To find a crystal with an elastic constant C44 of 25 GPa within 1 GPa among 11 crystals of four elements, candidates are calculated one after another with N12 in VASP.

Values of the volume per atom, known from earlier calculations, are given for each candidate in the table below.

\begin{tabular}{lr}
\hline
candidate & volume per atom (Å³) \\
\hline
In3AuP2Te2 (P-4m2) & 28.7 \\
BaSrTi2O6 (R3m) & 12.3 \\
LiAlCd2Se4 (I-42m) & 25.6 \\
Ca2InAgSe4 (I-42m) & 31.0 \\
Mg2InAgSe4 (I-42m) & 26.6 \\
AlCd2AuSe4 (I-42m) & 26.1 \\
Mg2ZnCdO4 (R-3m) & 10.1 \\
Rb2KNb3O9 (P3m1) & 13.2 \\
LiIn3P2Te2 (P-4m2) & 28.3 \\
AlAgSiS4 (I-4) & 21.5 \\
AlCd2AgSe4 (I-42m) & 26.3 \\
\hline
\end{tabular}

Within crystals of four elements, those with a larger volume per atom have mostly shown a lower elastic constant C44 in earlier results, and the selection follows this rule.

Calculation starts with BaSrTi2O6, whose elastic constant C44 comes out at 39 GPa. With the result above the target, the search moves to a larger volume per atom and takes AlAgSiS4 (21.5 Å³), which gives 29 GPa. Joining the last two points by a straight line gives about 25.2 Å³ as the volume per atom for the target. Among those left, LiAlCd2Se4 at 25.6 Å³ is nearest, with a result of 26 GPa. This crystal meets the target of 25 GPa, so the search ends after three runs.